Lattice parameter a of NbP (I4_1md) and the share of Nb replaced by Ta required for a given value

Which share of Nb replaced by Ta gives NbP (I4_1md) a lattice parameter a of 3.3083 Å, to a tolerance of 0.0007 Å? Runs with PBEsol in the unnamed code settle the question. Results can be obtained at 0, 25, 50, 75 and 100 % and at no other setting.

Starting at 75 %, one obtains 3.3114 Å.

Since the result is too high and its trend with the setting is not yet known, a further run follows at 50 %, with 3.3147 Å.

The straight line through the two most recent results meets the target at about 98 %. The nearest possible setting is 100 %, and it gives 3.3087 Å.

The result meets the target within the tolerance, and the search stops here, after three runs.